At which strain along [0001] under uniaxial stress does the density of InAlN2 (R3m) reach 5.36 g/cm³, give or take 0.01 g/cm³? Calculations with revTPSS in VASP can answer that. Results can be obtained for -1.6, -0.8, 0, +0.8 and +1.6 % and nothing in between.

A first calculation at 0 % yields 5.39 g/cm³. The value so far is too high. Since stretching a crystal usually lowers its density, the next setting to try is +1.6 %, which gives 5.34 g/cm³. Drawing a straight line through the last two results puts the target near +0.96 %. We take +0.8 %, the closest setting on offer, and get 5.36 g/cm³. That is within the tolerance, so the search ends here after three runs.